# Searching crystals of space group Fd-3m for a given elastic constant C44

Which of these 11 crystals of space group Fd-3m has an elastic constant C44 of 12 GPa, within 1 GPa? We find out by calculating elastic constant C44 for one candidate after another with SevenNet-0 in SevenNet.

For each candidate, the mean nearest-neighbour distance is already known from earlier calculations, as shown in the table.

| candidate | mean nearest-neighbour distance (Å) |
|---|---|
| Sc2Zr2O7 | 2.129 |
| Os2As2O7 | 2.039 |
| In2Os2O7 | 2.051 |
| Lu2Zr2O7 | 2.144 |
| Os2Sb2O7 | 2.067 |
| Y2Si2O7 | 1.913 |
| Ge3As4 | 2.573 |
| Si2Sb2O7 | 1.932 |
| Lu2Hf2O7 | 2.117 |
| Sn2Sb2O7 | 2.145 |
| V2C | 2.022 |

Earlier results for crystals of space group Fd-3m show that those with a larger mean nearest-neighbour distance mostly have a lower elastic constant C44. We can use that to guide the choice.

1. First up is Si2Sb2O7: 70 GPa.
2. Too high. Next is Sn2Sb2O7, whose mean nearest-neighbour distance is larger at 2.145 Å, and it gives 60 GPa.
3. Since the result is above the target, we pick Ge3As4 with its larger mean nearest-neighbour distance of 2.573 Å. That gives 12 GPa.

That's on target: Ge3As4 gives 12 GPa, and it took three runs in total.